**Lattice parameter c of AlB7N8 (Pmm2) as a function of pressure**

Which pressure brings the lattice parameter c of AlB7N8 (Pmm2) to 4.530 Å? We accept results within 0.001 Å. Each run is done with VASP at the PBE+D3(BJ) level. The list of possible settings is fixed: 0, 1, 2 and 3 GPa. Runs at other settings are not possible.

The first run, at 2 GPa, gives 4.521 Å.

The search stands at a value that is too low. It is known that pressure usually shortens the lattice parameters. Following that, the next setting is 1 GPa. It gives 4.525 Å.

From a linear estimate, the target lies at about −0.2 GPa. We pick 0 GPa, the nearest available setting, and get 4.530 Å.

This matches 4.530 Å within the tolerance. No further runs are needed.